Among 13 crystals of space group Cm, we seek one whose longitudinal speed of sound equals 6.072 km/s within 0.100 km/s, evaluating the candidates one after another with PET-MAD-S 1.6 in UPET. For each candidate, the mean nearest-neighbour distance has already been calculated, and these values are collected in the following table.

```
candidate       mean nearest-neighbour distance (Å)
ZrTaNb4N6                                    2.2324
WMoAs2P2                                     2.3651
GaIn2As2P                                    2.4653
Ti2TaNbSi8                                   2.4945
AlIn4Sb2As3                                  2.6137
AlGa5As3P2N                                  2.2511
Ga2In2SbAsP2                                 2.4695
Nb3W3C5                                      2.1539
Mg2Zn3Cd2HgTe8                               2.7026
Al2InAsP2                                    2.4102
Mg2Zn2HF7                                    1.9045
In4SbAsP2                                    2.6001
Na2HgSiTeSe3                                 2.5145
```

Previous results for crystals of space group Cm suggest that their longitudinal speed of sound mostly falls as the mean nearest-neighbour distance rises, being lower where the mean nearest-neighbour distance is larger. This relation guided which candidates were tried.

Starting with AlIn4Sb2As3, the calculated longitudinal speed of sound is 4.007 km/s. The result is below the target, so AlGa5As3P2N, with a smaller mean nearest-neighbour distance of 2.2511 Å, is calculated next and gives 5.568 km/s. From the last two results, a linear estimate suggests a mean nearest-neighbour distance of about 2.1340 Å. Among the remaining crystals, Nb3W3C5 (2.1539 Å) lies nearest and gives 6.050 km/s. Its value matches the target of 6.072 km/s within the tolerance, so this crystal is the one the search was looking for.